This part of the work searches over biaxial strain in the (100) plane for Al5GaP6 (Cm) until its volume per atom matches 20.4 Å³ to within 0.1 Å³, using PBEsol calculations in VASP. For now, the set of settings we can run is limited to 0, +1, +2 and +3 %.

At +2 %, the starting point, the result is 20.8 Å³.

So far the result is too high. Since stretching a crystal usually gives it more volume, we moved to 0 % next, and that gave 20.4 Å³. That is within the tolerance, so the search ends here after two runs.